At which pressure does the lattice parameter b of CuIrAs2I2 (P2_1/c) reach 6.306 Å, within 0.006 Å? I answer this with PBE+D3(BJ) calculations in VASP 6.6.1. For this exercise, runs are possible at 0, 2, 4 and 8 GPa only.

Starting at 2 GPa, I obtain 6.274 Å.

With the value too low, I look at what we know: pressure usually shortens the lattice parameters. This points me to 0 GPa, and that run gives 6.306 Å. Close enough: the search finishes here, after two runs in total.